The aim is to find the biaxial strain in the (010) plane giving Hf2Ti3B2C3 (Cm) a volume per atom of 11.84 Å³, accurate to 0.02 Å³. Each run is a PET-OMat-S calculation in UPET. Only the settings -1, -0.5, 0, +0.5 and +1 % are available for runs.

The first run, at 0 %, gives 11.75 Å³. The current value is too low. It is known that stretching a crystal usually gives it more volume, so +0.5 % is the sensible next step. The run at +0.5 % gives 11.83 Å³. That is close enough to the target of 11.84 Å³, and the search stops after two runs.